The question here is which of 13 crystals of two elements has a density of states near the Fermi level of 0.48 states/eV per atom, to within 0.02 states/eV per atom. We calculate the density of states near the Fermi level for one candidate at a time with PBE+D3 in Quantum ESPRESSO.

Earlier calculations provide the mean nearest-neighbour distance for every candidate, shown here.

| candidate | structure | mean nearest-neighbour distance (Å) |
|---|---|---|
| SbI2 | I4/mmm | 3.32 |
| Sn5C3 | P-43m | 2.35 |
| CdO | rock salt | 2.37 |
| Mg2Sn | antifluorite | 2.92 |
| Cu3As | Cu3Au type | 2.61 |
| LuSi2 | P6/mmm | 2.56 |
| HgTe | NiAs type | 3.06 |
| SiC | rock salt | 2.02 |
| Zn3As2 | Pn-3m | 2.54 |
| InBi | rock salt | 3.14 |
| AgBi2 | P6/mmm | 3.18 |
| LiAl3 | Cu3Au type | 2.82 |
| BiI2 | I4/mmm | 3.39 |

The choice is guided by earlier results for crystals of two elements, in which candidates with a larger mean nearest-neighbour distance mostly have a higher density of states near the Fermi level.

1. For BiI2, the first candidate, the calculated density of states near the Fermi level is 0.62 states/eV per atom.
2. This is above the target, so we move to a crystal with a smaller mean nearest-neighbour distance, namely InBi (3.14 Å), which gives 0.67 states/eV per atom.
3. For InBi, the result moves away from the target, which the rule of thumb did not lead us to expect. Other factors besides the mean nearest-neighbour distance must play a part, so the search goes on. Since the value is too high, a crystal with a smaller mean nearest-neighbour distance comes next. That is Mg2Sn, at 2.92 Å, and it yields 0.08 states/eV per atom.
4. The last two results, taken on a straight line, reach the target at a mean nearest-neighbour distance of approximately 3.07 Å. The candidate closest to this value is HgTe (3.06 Å), for which the result is 0.48 states/eV per atom.

That makes this the crystal we were after, and the search is complete.